### Biaxial strain in the (001) plane as a handle on the mean nearest-neighbour distance of Al2SbAs (P-4m2)

Task: find the biaxial strain in the (001) plane at which the mean nearest-neighbour distance of Al2SbAs (P-4m2) reaches 2.5254 Å, within 0.0010 Å. Each trial is a PBEsol calculation in Quantum ESPRESSO. Keep in mind that calculations are possible at -0.75, 0, +0.75 and +1.5 % only.

At 0 %, the first run gives 2.5319 Å. So far the result is too high, and it is known that stretching a crystal usually moves its atoms apart. The search therefore continues with -0.75 % and obtains 2.5251 Å. That is close enough to 2.5254 Å to lie within the tolerance, so the search stops after two runs. Exactly 2.5254 Å corresponds, by interpolation between the runs, to about -0.717 %.